## Locating a target value of minimum direct gap among crystals of space group C2/m that contain oxygen

This section describes a search among 15 crystals of space group C2/m that contain oxygen for a minimum direct gap of 3.70 eV (tolerance 0.20 eV). Candidates were calculated sequentially with r2SCAN+rVV10 in the unnamed code. For reference, the values of formation energy obtained in earlier calculations are summarised below for all candidates.

| candidate | formation energy (eV/atom) |
|---|---|
| Lu2Si2O7 | -3.54 |
| Lu2Pb2O7 | -2.19 |
| Nb4Cu2O11 | -2.41 |
| Sr2Sb2S3O2 | -1.78 |
| HfTiO4 | -3.55 |
| Mg4HfSnO8 | -2.92 |
| Sc2O3 | -3.85 |
| SrW2O6 | -2.59 |
| Mg4HfTiO8 | -3.24 |
| Ti3Pb2O8 | -2.75 |
| AlWO4 | -2.76 |
| Y2Si2O7 | -3.56 |
| Na2Nb4O11 | -2.79 |
| Al2O3 | -3.35 |
| Ba2LaNbO6 | -3.36 |

Previous results for crystals of space group C2/m that contain oxygen show a general tendency for the minimum direct gap to be smaller when the formation energy is higher, and candidates were chosen with this in mind.

The calculation for Ti3Pb2O8, the first candidate, gives 2.05 eV. As the result falls short of the target, we turned to Al2O3, whose formation energy is lower (-3.35 eV/atom). The calculated value is 5.86 eV. A linear estimate from the two most recent results places the target near a formation energy of -3.01 eV/atom. The nearest remaining candidate is Mg4HfSnO8, with -2.92 eV/atom, which yields 3.82 eV. This is the crystal sought, identified after three runs.